At which share of Au replaced by Ag does the maximum zone-centre vibration frequency of Au8Sn (I4/mmm) come to 129 cm⁻¹, within 1 cm⁻¹? The search answers this with PBEsol calculations in the unnamed code. Calculations are available only at 0, 25, 50, 87.5 and 100 %.

The search starts at 50 %. The result is 144 cm⁻¹. This value is too high. One run does not show which way to go. A second run is therefore made at 87.5 %. It gives 149 cm⁻¹.

The last step went the wrong way. The next run is at 25 %, on the other side. It gives 141 cm⁻¹. Further in the same direction lies 0 %. The run there gives 130 cm⁻¹. This is within the tolerance. The search ends here.